For Ga2O3 (R-3c), the task is to tune the pressure until the mean nearest-neighbour distance is 1.9221 Å, within 0.0008 Å. Each setting is calculated with PET-MAD-S 1.6 in UPET 0.3.1. Only the settings 0, 1.5, 3 and 6 GPa are available for runs.

The first run, at 0 GPa, gives 1.9266 Å. Our current value was too high. Physics helps here: pressure usually brings the atoms closer together. That fixes the side of the next setting, 3 GPa, and the run there gave 1.9182 Å. Drawing a straight line through the last two results puts the target at roughly 1.6 GPa. The next run was therefore at 1.5 GPa, the nearest available setting, and gives 1.9223 Å. The value is within the tolerance, and we stopped the search at this point, after three runs in total.